Problem: find the biaxial strain in the (0001) plane for which the density of Ge4PbTe2Se3 (R3m) equals 5.908 g/cm³ within a tolerance of 0.010 g/cm³. Calculations use optB88-vdW in CP2K 2026.2. Consider only -1.2, 0, +1.2 and +2.4 %, since runs at any other setting are not possible here.

We begin at 0 % and obtain 5.877 g/cm³. The current result is too low. It is known that stretching a crystal usually lowers its density. The search therefore moves to -1.2 %, which gives 5.929 g/cm³. The settings -1.2 % and 0 % are neighbours, and the target 5.908 g/cm³ lies between their results, but neither result is within the tolerance. The closer of the two is -1.2 %, with 5.929 g/cm³. Linear interpolation between the two results reaches the target at about -0.7 %.